Among 13 crystals that contain lithium, one is sought whose Debye temperature equals 354.96 K within 10.00 K. Each candidate is calculated in turn with PET-OMAD-S in UPET. The table below lists the mean nearest-neighbour distance of each candidate, taken from earlier calculations.

```
candidate             mean nearest-neighbour distance (Å)
LiNiH2 (P4/mmm)                                    1.8015
Li2YSbTeSe3 (Pm)                                   2.7802
LiIn2Ru (Heusler)                                  2.7836
Na2LiRh3O6 (C2/m)                                  2.1119
Li2AlInSe4 (I-4)                                   2.4547
Li3Sb (P6_3/mmc)                                   2.6794
NaLiSc2Te4 (P4/mmm)                                2.8916
Li2Ge5 (P4/mbm)                                    2.7175
Li4Zn4PN3 (P-43m)                                  2.1779
LiCl (rock salt)                                   2.5320
Li2Se (antifluorite)                               2.5753
KLiSe (P4/nmm)                                     2.8493
LiScTeS (Pmm2)                                     2.4958
```

The choice is guided by earlier results for crystals that contain lithium, in which a larger mean nearest-neighbour distance was mostly accompanied by a lower Debye temperature.

The first calculation is made for KLiSe and yields 263.91 K.

This is too low, so the next candidate should have a smaller mean nearest-neighbour distance: Li3Sb, with 2.6794 Å. It gives 335.48 K.

A linear estimate from the last two results suggests a mean nearest-neighbour distance of roughly 2.6332 Å. The closest remaining candidate is Li2Se (2.5753 Å), which yields 361.51 K.

This crystal meets the target of 354.96 K within the tolerance, and the search ends after three runs.